Calculations with PBE in VASP 6.6.1 were run one candidate at a time to find which of 15 crystals that contain indium gives a formation energy of -1.10 eV/atom within 0.04 eV/atom. Previously calculated mean nearest-neighbour distances of the candidates are listed below.

| candidate | structure | mean nearest-neighbour distance (Å) |
|---|---|---|
| Ti2InN | P6_3/mmc | 2.33 |
| GaIn2As3 | P3m1 | 2.58 |
| ScAl2InN4 | R-3m | 2.14 |
| GaInO3 | cubic perovskite | 2.09 |
| In2Ni3Au2 | Cm | 2.53 |
| InAuTeSe | P3m1 | 2.68 |
| In2CS | P3m1 | 2.30 |
| In4Sb3As | P3m1 | 2.80 |
| In5AsP3N | Cc | 2.44 |
| InNi2Sb | Pmn2_1 | 2.56 |
| Al3InAsP3 | Pmm2 | 2.43 |
| InAgO | C2/m | 2.18 |
| Y2In3BAs6 | Cm | 2.51 |
| Na2In3Sn3 | Pmmm | 3.32 |
| In4As3P | I-42m | 2.63 |

Among crystals that contain indium, earlier data showed mean nearest-neighbour distance and formation energy mostly rising together: a larger mean nearest-neighbour distance usually meant a higher formation energy. Candidates were picked accordingly. The search started with In4As3P, which gave -0.24 eV/atom. The value was above the target. ScAl2InN4 followed, with a smaller mean nearest-neighbour distance of 2.14 Å, and yielded -0.90 eV/atom. To bring the value down, a smaller mean nearest-neighbour distance was needed. GaInO3, at 2.09 Å, was calculated and returned -1.08 eV/atom. The requirement was met, and no further crystals were examined.